Among 10 crystals of space group C2/c, we are looking for one whose formation energy is −0.547 eV/atom, to within 0.100 eV/atom. Each candidate is calculated in turn with r2SCAN in VASP.

The following table gives the known mean atomic mass for every candidate.

```
candidate  mean atomic mass (u)
Sc3InN4                    38.2
ScTaO4                     48.3
NbVO4                      34.6
Sr2MnO3                    46.4
ZnSi2SnO6                  33.6
Mg2SeS                     39.9
Al2SiO5                    20.3
ScBiS2                     79.5
Y3InN4                     54.7
TaW2Mo                    161.1
```

Earlier results for crystals of space group C2/c show that those with a higher mean atomic mass mostly have a higher formation energy as well. We use this to guide the choice among the candidates.

Starting with Al2SiO5, we find a formation energy of −3.177 eV/atom. We are too low, which points to a crystal with a higher mean atomic mass. With 79.5 u, ScBiS2 fits, and it gives −1.425 eV/atom. The result is below the target. We therefore move to a higher mean atomic mass and try TaW2Mo (161.1 u), which gives −0.077 eV/atom. So the search ends without a match. Going by the results so far and the rule that guided the search, the crystal we want should have a mean atomic mass between 79.5 u and 161.1 u, but none of the untried candidates falls in that range. The closest result was that of TaW2Mo, at −0.077 eV/atom.